Calculations with PBEsol in GPAW 26.7.0 are carried out at several settings of biaxial strain in the (0001) plane in order to determine where the density of Pb2SeS (R-3m) reaches 8.215 g/cm³, within 0.010 g/cm³. Runs can be carried out at -1.5, -0.75, 0, +0.75 and +1.5 % only.

The search begins at +0.75 %, where the result is 8.050 g/cm³. With the value too low, the relation that stretching a crystal usually lowers its density determines the side on which to continue. The run at -0.75 % returns 8.159 g/cm³. A linear estimate based on the last two results places the target near -1.52 %. The run is made at the closest available setting, -1.5 %, and yields 8.217 g/cm³. As this lies within the tolerance, the search terminates here.